### Finding a crystal with a wanted Young's modulus among crystals of space group Pmm2 that contain rhenium

This part looks for a crystal among 8 crystals of space group Pmm2 that contain rhenium whose Young's modulus is 215.1 GPa, with a tolerance of 10.0 GPa. Candidates are calculated one after the other with MACE-MPA-0, using MACE.

The following table shows the formation energy of the candidates, which is known from earlier calculations.

```
candidate,formation energy (eV/atom)
Ru5Re3,-0.0403
FeCuRe2,0.2305
Rh5Re3,-0.0990
Re3Mo,0.1213
TaReMo2P4,-0.6004
Pd5Re3,0.0215
Ir5Re3,-0.1359
Co5Re3,0.0986
```

Earlier results for crystals of space group Pmm2 that contain rhenium show that those with a higher formation energy mostly have a lower value of the Young's modulus. This was used to guide the choice of candidates.

1. The search starts with Co5Re3, which gives 266.6 GPa.
2. Since the result is above the target, a crystal with a higher formation energy is chosen next. This is FeCuRe2, whose formation energy is 0.2305 eV/atom, and it gives 207.8 GPa.

The result is within the tolerance, which means this crystal is the answer, found after two runs.